### Matching a wanted substitution energy among germanium-doped crystals

Among 15 germanium-doped crystals, we seek one whose substitution energy is 6.67 eV, within 0.20 eV. Calculations with PBE in the unnamed code check the candidates one at a time. Earlier calculations give the change in volume per atom of each candidate. The table lists them.

| candidate | crystal structure | defect | change in volume (%) |
|---|---|---|---|
| LuRu2Si2 | I4/mmm | Ge-doped, cell of 25 atoms | 0.73 |
| AlGa2In2Sb5 | R3m | Ge-doped, cell of 40 atoms | 0.59 |
| SrSi2 | P4_132 | Ge-doped, cell of 24 atoms | 0.71 |
| Si2N2O | Cmc2_1 | Ge-doped, cell of 40 atoms | 2.62 |
| NaSnP | Cmc2_1 | Ge-doped, +1% biaxial strain in the (10-10) plane, cell of 24 atoms | 0.83 |
| Y2Ga8Cu | P4/mmm | Ge-doped, cell of 33 atoms | 0.23 |
| Nb3Al8 | C2/m | Ge-doped, cell of 33 atoms | 0.05 |
| GaN | wurtzite | Ge-doped, cell of 36 atoms | 1.07 |
| GaB5As6 | Cm | Ge-doped, cell of 36 atoms | −0.26 |
| NbReSi | P-62m | Ge-doped, cell of 27 atoms | 1.45 |
| AlGaO3 | R3c | Ge-doped, cell of 40 atoms | 2.31 |
| BaCaSb4 | Pm | Ge-doped, cell of 24 atoms | −0.96 |
| In3SbAs2 | Pm | Ge-doped, cell of 24 atoms | −1.75 |
| Ca3TiBi2C | P-6m2 | Ge-doped, cell of 28 atoms | −1.49 |
| Sr3LaSi8 | R32 | Ge-doped, cell of 24 atoms | 0.75 |

A rule of thumb guides the next pick. In earlier results for germanium-doped crystals, those with a larger change in volume per atom mostly have a higher substitution energy.

The search begins with Ge-doped In3SbAs2. The calculation gives 0.69 eV.

That falls short. Next is Ge-doped NbReSi, whose change in volume per atom is larger at 1.45 %. The calculation yields 1.09 eV.

Too low. Ge-doped Si2N2O has a larger change in volume per atom, namely 2.62 %, so it comes next. It gives 6.62 eV.

The result is within the tolerance of the target value. This crystal is the answer.